My goal was a Young's modulus of 539.0 GPa for SiO2 (rutile), within 3.0 GPa, by adjusting the pressure. I did the calculations in Quantum ESPRESSO at the PBEsol level. Any run I do has to be at one of 0, 4, 8 and 16 GPa, as no other settings are possible.

I started at 0 GPa and got 508.0 GPa. The value from my first run was too low, and that run had used the last setting available in that direction. That left one side only, so I tried 8 GPa and got 540.7 GPa. This meets the target of 539.0 GPa within the tolerance, and I ended the search after two runs. From an interpolation between the runs, I'd put the point of exactly 539.0 GPa at roughly 7.58 GPa.